This section determines the share of N replaced by P that brings the lattice parameter a of GaN (rock salt) to 4.35 Å within 0.03 Å. The calculations use MACE-MPA-0 in MACE. Our calculations admit no settings other than 0, 12.5, 62.5, 87.5 and 100 %.

The first run, at 100 %, gives 5.12 Å. With the first run at the outermost setting and its value too high, all remaining settings lie on a single side. The calculation therefore continues with 87.5 %, which yields 5.03 Å. Still short of the target after a step in the right direction, we go on to 62.5 % and obtain 4.84 Å.

We continue in the same direction, since the last step does not go far enough, and run at 0 %. This gives 4.26 Å. From a linear estimate through the last two points, the target lies at about 10 %. At 12.5 %, the closest available setting, the calculation gives 4.41 Å. Between the neighbouring settings 0 % and 12.5 % the result passes the target of 4.35 Å, but neither of them lands within the tolerance. The nearest result belongs to 12.5 % and equals 4.41 Å. A straight line through both results meets the target at roughly 7 %.